Among 10 crystals of space group I4_1/amd, a crystal with a mean nearest-neighbour distance of 2.1147 Å within 0.0300 Å is sought. The candidates are calculated one after another with PBEsol in VASP 6.6.1.

Known values of the mean atomic mass for the candidates are collected in the following table.

```
candidate  mean atomic mass (u)
ZrSe2                     83.06
SrO2                      39.87
DyVO4                     46.24
ZrCO4                     27.87
Si                        28.09
NiAg                      83.28
LiGdO2                    49.05
Li3InN2                   27.28
P2Se                      46.97
CdFe2O4                   41.16
```

For crystals of space group I4_1/amd, it is known from earlier results that the mean nearest-neighbour distance is mostly larger where the mean atomic mass is higher. This relation served as a guide in the search. The first crystal examined is Li3InN2, and its mean nearest-neighbour distance is 1.9422 Å. The result lies below the target. Accordingly, SrO2, whose mean atomic mass of 39.87 u is higher, is calculated next and gives 2.1092 Å. This crystal is therefore the one that was sought, and the search was concluded after two runs.